Screening of crystals that contain silicon by mean nearest-neighbour distance

From a set of 11 crystals that contain silicon, a crystal with a mean nearest-neighbour distance of 2.37 Å, allowing a deviation of 0.03 Å, is to be found. Each candidate is calculated individually in the unnamed plane-wave code at the r2SCAN level. The mean atomic mass of each candidate is already known and is listed in the following table.

```json
[
  {"candidate": "Zr2TaSiC4", "structure": "P3m1", "mean atomic mass (u)": 54.9},
  {"candidate": "NbSi2C3", "structure": "P3m1", "mean atomic mass (u)": 30.9},
  {"candidate": "ZrTi2NbSi6Ge2", "structure": "C222", "mean atomic mass (u)": 49.5},
  {"candidate": "ZrHfSiC", "structure": "P4/mmm", "mean atomic mass (u)": 77.5},
  {"candidate": "KSi2BO6", "structure": "P2_12_12_1", "mean atomic mass (u)": 20.2},
  {"candidate": "MoSiC2", "structure": "Ima2", "mean atomic mass (u)": 37.0},
  {"candidate": "BaZnSi", "structure": "P6_3/mmc", "mean atomic mass (u)": 76.9},
  {"candidate": "Si2Ge3C", "structure": "Imm2", "mean atomic mass (u)": 47.7},
  {"candidate": "Si2GeSn5", "structure": "I-42m", "mean atomic mass (u)": 90.3},
  {"candidate": "ZrNbSi2", "structure": "Immm", "mean atomic mass (u)": 60.1},
  {"candidate": "Si3Ge5", "structure": "P-43m", "mean atomic mass (u)": 55.9}
]
```

Candidates are selected using a trend found in earlier results for crystals that contain silicon: those with a higher mean atomic mass mostly have a larger mean nearest-neighbour distance.

1. The calculation of BaZnSi is carried out first and gives 2.85 Å.
2. The last result exceeds the target. A candidate with a lower mean atomic mass is therefore calculated: ZrTi2NbSi6Ge2 (49.5 u), which yields 2.59 Å.
3. A linear estimate from the last two results places the target near a mean atomic mass of 26.3 u. The closest remaining candidate is NbSi2C3, at 30.9 u, which yields 1.93 Å.
4. Drawing a straight line through the last two points, the target should sit near a mean atomic mass of 43.3 u. Si2Ge3C is nearest among those left, with 47.7 u, and comes out at 2.09 Å.

The search was ended at this stage. According to the guiding rule and the values computed so far, a mean atomic mass between 47.7 u and 49.5 u would be required. None of the untried candidates has a mean atomic mass in that range. The closest value, 2.59 Å, was obtained for ZrTi2NbSi6Ge2.